Target: a band gap of 2.804 eV for Li2O (Pnma), within 0.007 eV, reached by adjusting the thickness of a film with (001) faces. Each run is a WC calculation in Quantum ESPRESSO. The geometries used here come from an earlier relaxation with HSE06. Only the settings 5.8, 8.7, 11.7 and 14.6 Å can be used for runs.

First, 5.8 Å is tried, giving 2.474 eV. An extreme setting was used first and produced a result below the target. Only one side of the range is left to search. 11.7 Å gave 2.783 eV. The direction was right, the step too short. The next run, at 14.6 Å, gives 2.800 eV. This result lies within the tolerance, so no further runs are needed. Total: three runs.